Matching a chosen mean nearest-neighbour distance within crystals that contain barium

Aim: among 13 crystals that contain barium, find one with a mean nearest-neighbour distance of 2.705 Å, within 0.030 Å. Candidates are calculated one by one with LDA in VASP 6.6.1. Below are the candidates and their already known mean atomic mass.

| candidate | mean atomic mass (u) |
|---|---|
| BaTiO3 (R3m) | 46.64 |
| BaAgTeF (P4/nmm) | 97.95 |
| BaSrSi12 (Amm2) | 40.14 |
| Ba2HfO4 (I4/mmm) | 73.88 |
| BaLiTeF (P4/nmm) | 72.72 |
| BaCdSbF (P4/nmm) | 97.62 |
| BaCaTi2O6 (Fm-3m) | 36.91 |
| BaSrZrHfO6 (F-43m) | 59.07 |
| BaO (NiAs type) | 76.66 |
| Ba4BiSb (I4mm) | 146.68 |
| Ba2LaTi3O9 (P-3m1) | 46.74 |
| Ba2ScSbS6 (Fm-3m) | 63.37 |
| BaZr2SnO6 (Pmm2) | 53.45 |

Earlier results suggest a rule for crystals that contain barium. Those with a higher mean atomic mass mostly show a larger mean nearest-neighbour distance, and the next candidate is picked accordingly.

The first candidate is Ba2ScSbS6, with a mean nearest-neighbour distance of 2.656 Å. Too low. The next candidate should have a higher mean atomic mass, so BaLiTeF (72.72 u) is tried. It gives 2.669 Å. A straight line through the last two results puts the target at a mean atomic mass of about 98.61 u. Of those left, BaAgTeF comes nearest (97.95 u) and gives 2.715 Å. Having found the crystal that meets the target, the search stops after three runs.